**Matching the maximum zone-centre vibration frequency of ZnGeN2 (P2_1/c) to a target value through the share of Ge replaced by Si**

For ZnGeN2 (P2_1/c), the share of Ge replaced by Si giving a maximum zone-centre vibration frequency of 907.27 cm⁻¹ (within 7.00 cm⁻¹) is determined by a series of r2SCAN runs in the unnamed plane-wave code. No settings other than 0, 25, 50, 75 and 100 % were considered in the runs.

The search is started at 0 %, which gives 786.91 cm⁻¹. The first run was made at the extreme setting and gave a value that is too low, so only settings on one side remain. The next run, at 50 %, gives 873.21 cm⁻¹. Linear estimation from the last two results gives about 70 %. At 75 %, the nearest setting available, 907.28 cm⁻¹ is obtained. With this, the tolerance is satisfied. In total, three runs were made.